I was looking for one among 13 crystals of space group Pm-3m with a volume per atom of 25.5 Å³, to within 1.0 Å³. Each candidate was calculated in turn in VASP using PBE. The mean atomic mass of each candidate was already known and is listed below.

```
candidate  mean atomic mass (u)
Co3NiSi8                   38.3
ZrB6                       22.3
Si3N2                      22.5
GeSn3Se                   101.5
Nb3RuC                     78.4
ZrAl3N4                    28.5
Mo2C3                      45.6
ZrPb3H                    142.8
Gd                        157.2
Cd3AgS4                    71.7
AlFe3B                     41.1
TaGe4                      94.3
Ti4Pt3                    111.0
```

Among crystals of space group Pm-3m, earlier results showed mean atomic mass and volume per atom mostly rising together: a higher mean atomic mass usually meant a larger volume per atom. This guided the choice.

First I calculated GeSn3Se. Its volume per atom was 33.9 Å³. That was too high, so I took a crystal with a lower mean atomic mass next: Cd3AgS4, with a mean atomic mass of 71.7 u. It gave 20.3 Å³. Joining the last two results with a straight line gave about 83.1 u for the mean atomic mass needed. I picked Nb3RuC (78.4 u), the nearest one left, and got 21.2 Å³. Since the value was too low, I went for TaGe4, with a higher mean atomic mass of 94.3 u. It came out at 25.6 Å³. Since that was close enough to 25.5 Å³, this crystal was the one sought.